Tuning of the minimum direct gap of Al3InAs4 (P-43m) by strain along [001] under uniaxial stress

Sought is the strain along [001] under uniaxial stress at which Al3InAs4 (P-43m) has a minimum direct gap of 1.080 eV, within 0.007 eV. Calculations with PBE in CP2K are used. Calculations can be carried out only at 0, +0.75, +1.5 and +2.25 %.

At 0 %, a value of 1.127 eV is obtained.

The opening run at the outermost setting gave too high a value. The search was accordingly continued on the only side left, with +1.5 %, for which 1.059 eV was obtained.

A linear estimate from the last two runs puts the target near +1.04 %. At +0.75 %, the closest setting available, 1.094 eV is obtained.

The target of 1.080 eV is bracketed by the adjacent settings +0.75 % and +1.5 %, neither of which is close enough. The best available result is therefore 1.094 eV, from +0.75 %. A straight line between the two results reaches 1.080 eV at approximately +1.05 %.